The aim is to find the biaxial strain in the (100) plane that brings the volume per atom of TaNbV2O10 (Pm) to 16.12 Å³, within 0.02 Å³. Each run is a PBE calculation in VASP 6.6.1. For reference, the available settings are -0.5, 0, +0.5 and +1 %, and no others.

Starting at +0.5 %, the calculation gives 16.25 Å³. It is known that stretching a crystal usually gives it more volume. With the current value too high, the next setting to try is 0 %, which yields 16.11 Å³. This falls within the tolerance, so the search is complete.